The aim is to find the biaxial strain in the (0001) plane at which the Fermi velocity of WMoN2 (P-6m2) reaches 6.21 ×10⁵ m/s, to within 0.02 ×10⁵ m/s. This is answered with rSCAN calculations in VASP. Prior to these calculations, all structures had been relaxed using PBE. It should be borne in mind that the workflow permits runs at -2, -1, 0, +1 and +2 % alone.

Starting at −1 % yields 6.30 ×10⁵ m/s. This is above the target, and a single run does not show which way to move, so a second run is made at +1 %. It gives 6.15 ×10⁵ m/s. On a linear estimate from the two most recent runs, the target lies near +0.2 %. A run at 0 %, the nearest available setting, gives 6.21 ×10⁵ m/s. With this the target of 6.21 ×10⁵ m/s is met to within tolerance, and no further runs are needed.

All runs discussed in this section are collected in the table below, in chronological order.

| strain (%) | mean Fermi velocity (×10⁵ m/s) |
|---|---|
| −1 | 6.30 |
| 1 | 6.15 |
| 0 | 6.21 |